## Li2CN2 (I4/mmm): setting the mean nearest-neighbour distance by pressure

Target: a mean nearest-neighbour distance of 1.5352 Å ± 0.0030 Å for Li2CN2 (I4/mmm), by adjusting the pressure. Calculations: PW91, VASP. The calculations can be run at 0, 3, 6 and 9 GPa and at no other settings.

Starting at 0 GPa, the result is 1.5715 Å. So far the result is too high. It is known that pressure usually brings the atoms closer together, so 3 GPa is the next setting to try. It gives 1.5513 Å. From a linear estimate the target lies at about 5.4 GPa. Running at the nearest setting, 6 GPa, yields 1.5350 Å. The result lies within the tolerance, and the search ends after three runs.